Task: find which of 12 crystals that contain indium has a formation energy of -0.6503 eV/atom within 0.1000 eV/atom, calculating the formation energy with SevenNet-l3i5 in SevenNet for one candidate at a time.

Earlier calculations give the volume per atom of each candidate:

| candidate | structure | volume per atom (Å³) |
|---|---|---|
| Al3In2As5 | I-4m2 | 26.0 |
| ScInO3 | Cm | 13.1 |
| AlGaIn2S5O | Cm | 20.0 |
| ScAl2In2N5 | R3m | 13.5 |
| Ga4InSb5 | Imm2 | 30.9 |
| AlInCdTe4 | I-4 | 35.4 |
| Sc4InN5 | C2/m | 11.8 |
| ScAlGaInO6 | R3 | 10.9 |
| In2Ni6BiSb | Pmm2 | 16.3 |
| YSc2In2N5 | P1 | 12.8 |
| Sc2GaInSi4O14 | C2 | 11.7 |
| In2Cu3Rh3 | R-3m | 15.3 |

In earlier results for crystals that contain indium, volumes per atom and formation energies mostly rise together, a larger volume per atom going with a higher formation energy. This guides the choice.

1. First: In2Cu3Rh3, giving -0.0769 eV/atom.
2. Above the target, so a smaller volume per atom is needed: ScAlGaInO6, at 10.9 Å³, gives -2.4393 eV/atom.
3. A linear estimate places the target near a volume per atom of 14.2 Å³. Of the remaining candidates, ScAl2In2N5 (13.5 Å³) is closest and yields -0.7659 eV/atom.

The search closes without a find. Between 13.5 Å³ and 15.3 Å³, where the results and the guiding rule put the volume per atom of the wanted crystal, there is no untried candidate. Of all results, the one for ScAl2In2N5 came closest, at -0.7659 eV/atom.